# Adjustment of the biaxial strain in the (001) plane to reach a chosen band gap for TaNb2VO10 (Pm)

For TaNb2VO10 (Pm), we look for the biaxial strain in the (001) plane giving a band gap of 2.825 eV, accepting results within 0.010 eV. The calculations use GLLB-SC in GPAW. These calculations start from structures that had already been relaxed with PBE. Only the settings -1.5, -0.75, 0, +0.75 and +1.5 % are available for runs in this workflow.

We start at +0.75 %, which gives 2.882 eV. The result exceeds the target. To establish the direction, a further run is made at 0 %, returning 2.947 eV.

Drawing a straight line through the two most recent points suggests about +1.41 %. The closest setting that can be used is +1.5 %, yielding 2.822 eV. This meets the target of 2.825 eV within the tolerance, which concludes the search.